In this exercise, the pressure is varied until the density of Al2GaInO6 (R3) lies within 0.01 g/cm³ of 5.70 g/cm³. The density is calculated with PBEsol in VASP 6.6.1. Runs can only be set up at the following settings: 0, 2, 4 and 6 GPa.

The search begins at 0 GPa, which gives 5.65 g/cm³.
So far the result is too low, and it is known that pressure raises the density. The search therefore continues with 4 GPa and obtains 5.76 g/cm³.
Taking a straight line through the last two points, the target falls at about 1.8 GPa. Running at the nearest setting, 2 GPa, gives 5.71 g/cm³.
That is close enough to 5.70 g/cm³ to lie within the tolerance, so the search stops after three runs.